**The strain along [100] under uniaxial stress at which Al2Co3GeO8 (Imm2) attains a specified volume per atom**

The volume per atom of Al2Co3GeO8 (Imm2) is to be brought to 9.51 Å³, within 0.01 Å³, by adjusting the strain along [100] under uniaxial stress. All runs use PBEsol in the unnamed code. Calculations are available only at the following settings: -2.25, -1.5, -0.75 and 0 %.

The run at 0 % returns 9.58 Å³.

At this stage the result is too high. It is known that stretching a crystal usually gives it more volume. The search therefore moves to −0.75 %, where the value is 9.54 Å³.

On a linear estimate from the last two runs, about −1.31 % is required. The run at −1.5 %, closest to this, gives 9.51 Å³.

The target is thereby reached within the tolerance, which ends the search after a total of three runs.